This run series determines the share of Ti replaced by Sn at which the mean nearest-neighbour distance of TiO2 (I4_1/amd) reaches 2.05 Å, within 0.01 Å. Each run is an LDA calculation in VASP 6.6.1. The available settings are limited to 0, 25, 50, 75 and 100 %.

A first calculation is made at 25 %. It returns 1.92 Å. Since the value is too low, the setting has to change. Which way to change it is unknown after one run. The run at 50 % gives 1.97 Å.

The linear estimate through the two latest points is 90 %. Rounded to an available setting, this is 100 %. The calculation there gives 2.05 Å. This value lies within the tolerance. The search is complete after three runs.